The aim is to find which of 11 crystals of space group C2/c has a band gap of 3.8 eV within 0.2 eV. Calculations with r2SCAN in GPAW treat the candidates one after the other. Earlier calculations give the following values of formation energy for the candidates.

| candidate | formation energy (eV/atom) |
|---|---|
| CdSi2SnO6 | −2.2477 |
| Mn2CrO4 | −2.1541 |
| LuYSi2O7 | −3.4539 |
| Ge2SnO6 | −1.7421 |
| Mg2SeS | −1.5714 |
| TiTaNbN3 | −1.3836 |
| ZnSi2SnO6 | −2.2932 |
| Ta2S5 | −0.9584 |
| CsAlS2 | −1.5798 |
| CsGaS2 | −1.2703 |
| Ta3NbN4 | −1.2593 |

The choice of candidates follows a trend seen in earlier results for crystals of space group C2/c. In these, a higher formation energy usually comes with a smaller band gap.

1. Our first calculation, for Ta3NbN4, gives 0.0 eV.
2. Since the result is too low, the next candidate has a lower formation energy. ZnSi2SnO6 (−2.2932 eV/atom) gives 3.6 eV.

This makes it the crystal sought, and the search stops here.